To find a crystal among 12 lead-doped crystals with a substitution energy of 2.02 eV (within 0.30 eV), I calculated candidates one at a time using r2SCAN in VASP. Based on earlier calculations, the candidates have the following distance to the site's neighbours:

| candidate | crystal structure | defect | mean distance to neighbours (Å) |
|---|---|---|---|
| Ta3NbC4 | Cmmm | Pb-doped, cell of 32 atoms | 2.342 |
| ZrGaCo2 | Heusler | Pb-doped, cell of 32 atoms | 2.701 |
| InNi3Sn2 | P6/mmm | Pb-doped, cell of 36 atoms | 2.667 |
| YBiO4 | I4_1/amd | Pb-doped, cell of 24 atoms | 2.384 |
| CdTe | zinc blende | Pb-doped, cell of 32 atoms | 3.105 |
| AlRu | CsCl type | Pb-doped, cell of 32 atoms | 2.791 |
| GaBN2 | P3m1 | Pb-doped, cell of 48 atoms | 2.156 |
| Zr4Ti4N5 | P-4m2 | Pb-doped, cell of 26 atoms | 2.737 |
| Lu3GaO6 | R-3 | Pb-doped, cell of 40 atoms | 2.275 |
| BaF2 | fluorite | Pb-doped, cell of 24 atoms | 2.606 |
| LiBi | P4/mmm | Pb-doped, cell of 32 atoms | 3.260 |
| Rh | fcc | Pb-doped, cell of 27 atoms | 2.758 |

Earlier results for lead-doped crystals show that those with a larger distance to the site's neighbours mostly have a lower substitution energy, which helps guide the choice.

1. Starting with Pb-doped YBiO4, the result is 7.83 eV.
2. That is too high, so a crystal with a larger distance to the site's neighbours comes next: Pb-doped LiBi, whose distance to the site's neighbours is 3.260 Å. It gives 0.09 eV.
3. Based on a straight line through the previous two results, a distance to the site's neighbours of about 3.042 Å should do it. That makes Pb-doped CdTe (3.105 Å) the best choice left, and it gives 0.83 eV.
4. A straight line through the last two results puts the target at a distance to the site's neighbours of about 2.856 Å. Of those left, Pb-doped AlRu comes nearest (2.791 Å), and it gives 2.29 eV.

Close enough: this is the crystal that was wanted.